Calculations with CP2K, using rev-vdW-DF2, are performed candidate by candidate in order to find which of 12 crystals of three elements has a minimum direct gap of 0.796 eV, within 0.090 eV.

For each candidate, the mean atomic mass is available beforehand, as shown below.

```
candidate         mean atomic mass (u)
GeSiC2 (R3m)                      31.2
CaTiO3 (P4mm)                     27.2
ZnSnO3 (R3c)                      46.4
LuTlS2 (R-3m)                    110.9
Mg3ZnSe4 (R-3m)                   56.8
LiAlTe2 (R3m)                     72.3
Au2TeO3 (Pma2)                    94.9
LiAlO2 (R-3m)                     16.5
Ge2TeS (Cm)                       76.2
W2TeS3 (Imm2)                     98.6
Sc4Te3Se3 (P2/m)                  80.0
GaAlP2 (P-4m2)                    39.7
```

Among crystals of three elements, a higher mean atomic mass has generally gone together with a smaller minimum direct gap in earlier results. The search makes use of this.

The first candidate is Sc4Te3Se3, whose minimum direct gap comes out at 0.579 eV. As the result falls short of the target, the next candidate should have a lower mean atomic mass. Ge2TeS, with 76.2 u, yields 0.800 eV. As the value lies within the tolerance of the target, this crystal is the one sought, found after two runs.